### Searching films with (010) faces for a crystal with a given ionisation energy

Which of 16 films with (010) faces has an ionisation energy of 2.8 eV, within 0.1 eV? We calculate the ionisation energy one candidate at a time with HSEsol in VASP. A relaxation with PBE provides the crystal structures for these calculations.

Earlier calculations give the band gap for each candidate, as the table lists.

| candidate | crystal structure | film | band gap (eV) |
|---|---|---|---|
| AgBiS(010) | Pnma | 6.6 Å | 1.1 |
| Sn2Sb2Se5(010) | Cm | 11.8 Å | 1.5 |
| ZnHg2Te3(010) | Imm2 | 13.8 Å | 1.1 |
| YScInN3(010) | Imm2 | 9.5 Å | 2.4 |
| BiSb3Te3Se3(010) | Cm | 8.3 Å | 1.4 |
| KYC4(010) | C2/m | 9.7 Å | 3.5 |
| BiSb(010) | P2_1/m | 6.7 Å | 0.5 |
| Al2InAs3(010) | Imm2 | 6.2 Å | 0.7 |
| BiSeI(010) | Pnma | 6.3 Å | 2.1 |
| Sr2Si(010) | Pnma | 10.3 Å | 0.4 |
| YSc3In3Bi2N9(010) | – | 7 Å, Bi at the surface | 1.2 |
| Al5SbAs3P(010) | Imm2 | 8.2 Å | 1.4 |
| Li2ScBiS4(010) | C2/m | 9.5 Å | 1.8 |
| Li4SiGeS6(010) | Cm | 5.9 Å | 3.5 |
| MgHf2O5(010) | Cmcm | 10.3 Å | 5.1 |
| Al3InSb2P2(010) | Cm | 6.3 Å | 0.9 |

The choice follows a trend from earlier results for films with (010) faces: where the band gap is larger, the ionisation energy is mostly higher. The first candidate is BiSb(010), and its ionisation energy comes out at 4.8 eV. To bring the value down, we take Sr2Si(010), a crystal with a smaller band gap of 0.4 eV. The result is 2.8 eV. This crystal meets the criterion, and the search closes.